Search among crystals that contain scandium for a target density

Target: a density of 4.45 g/cm³, within 0.10 g/cm³. Candidates: 12 crystals that contain scandium. Method: optPBE-vdW in VASP 6.6.1, one candidate per run.

Candidates and their known mean atomic masses:

```
candidate          mean atomic mass (u)
ScAl3N4 (Amm2)                    22.74
Y3ScS4 (Pm-3m)                    54.99
Ba2ScBiO6 (R-3)                   62.46
Sr2ScBiO6 (R-3)                   52.52
Ca2ScBiO6 (R-3)                   43.01
ScGe2BiS5 (R3m)                   62.17
ScGe2BiTe5 (P3m1)                115.24
CuScO2 (R-3m)                     35.12
Sc2TeSe2 (R3m)                    75.09
ScGe2BiSe5 (R3m)                  88.23
ScAlN2 (Cmmm)                     24.99
ScZr3S4 (Pm-3m)                   55.86
```

For crystals that contain scandium, earlier results indicate that a higher mean atomic mass mostly goes with a higher density. The next candidate is chosen on this basis.

1. The first candidate is ScAl3N4. Its density comes out as 3.13 g/cm³.
2. Since the value is below the target, Sr2ScBiO6 is chosen next for its higher mean atomic mass of 52.52 u. It yields 6.08 g/cm³.
3. A straight line through the last two results puts the target at a mean atomic mass of about 36.07 u. Of the remaining candidates, CuScO2 comes nearest (35.12 u), and it gives 4.43 g/cm³.

This meets the target of 4.45 g/cm³, so the search ends with this crystal after three runs.